### A search for transverse speed of sound among crystals that contain copper

This search uses EAM in LAMMPS 22 Jul 2025 to calculate the transverse speed of sound of 13 crystals that contain copper, one at a time, until one comes to 1.8 km/s within 0.1 km/s. The table below shows each candidate's mean nearest-neighbour distance, as found in earlier calculations.

| candidate | structure | mean nearest-neighbour distance (Å) |
|---|---|---|
| CuPt7 | Fm-3m | 2.7358 |
| Co4NiCu2Pt | P2/m | 2.5112 |
| Co5Ni2Cu | P3m1 | 2.5018 |
| Al2Co3Ni2Cu3 | Pm | 2.5143 |
| Co3NiCu | R3m | 2.4980 |
| Fe2Co5Cu3 | P3m1 | 2.5105 |
| FeCo2Cu | P4/mmm | 2.5268 |
| CoCuAg2 | P4mm | 2.6187 |
| TiAlCu | P3m1 | 2.7231 |
| Al3Cu4Ag3 | P3m1 | 2.6900 |
| Cu3AgPt2 | Amm2 | 2.6225 |
| Ti3Cu7Mo3 | R3m | 2.5571 |
| CoNi3Cu4 | R3m | 2.5101 |

The choice is guided by a trend seen earlier for crystals that contain copper: those with a larger mean nearest-neighbour distance tend to have a lower transverse speed of sound.

First up is Co4NiCu2Pt, which gives 2.3 km/s. Too high, so the next pick has a larger mean nearest-neighbour distance. That is CoCuAg2, at 2.6187 Å, and it comes out at 2.0 km/s. A linear estimate from the last two results points to a mean nearest-neighbour distance of about 2.6904 Å. The closest remaining candidate is Al3Cu4Ag3 (2.6900 Å), which gives 2.1 km/s. The result for Al3Cu4Ag3 moved away from the target, against the rule of thumb, so mean nearest-neighbour distance is not all that counts. The search goes on. Since the last result is too high, the next candidate has a larger mean nearest-neighbour distance: CuPt7, at 2.7358 Å, giving 1.9 km/s. That is a match, which ends the search after four runs.